Finding the biaxial strain in the (0001) plane at which ScGaIn2O6 (R3) reaches a target volume per atom

Finding the biaxial strain in the (0001) plane at which the volume per atom of ScGaIn2O6 (R3) is 11.89 Å³, within 0.03 Å³, took several PBE calculations in VASP 6.6.1, which I describe below. I should add that I can only run the calculations at -2, -1, 0, +1 and +2 % and at nothing in between.

The first run, at 0 %, gave 12.13 Å³. The value so far was too high, and since stretching a crystal usually gives it more volume, the next setting had to lie on the side that corrects this. I chose −1 %, which gave 12.00 Å³. Drawing a straight line through the last two results puts the target at roughly −1.8 %. The closest setting I could use was −2 %, and there the result was 11.88 Å³. Since this lies within the tolerance, the search was complete after three runs.

Here are all the runs I just described, in the order I made them:

```
strain (%)  volume per atom (Å³)
0                          12.13
−1                         12.00
−2                         11.88
```